Using VASP and r2SCAN+D3(BJ), we sought the pressure at which the lattice parameter a of AgS2N (Imm2) comes to 2.7501 Å, with a tolerance of 0.0060 Å. We can run at 0, 2, 4 and 8 GPa and at no other setting.

The run at 0 GPa comes first and gives 2.8001 Å. The value so far is too high. Since pressure usually shortens the lattice parameters, the next setting is 4 GPa, which gives 2.7157 Å. From a straight line through the last two runs, the estimate is 2.4 GPa. The run at 2 GPa, nearest to it, gives 2.7476 Å. At 2 GPa, 2.7476 Å meets the target of 2.7501 Å, after three runs.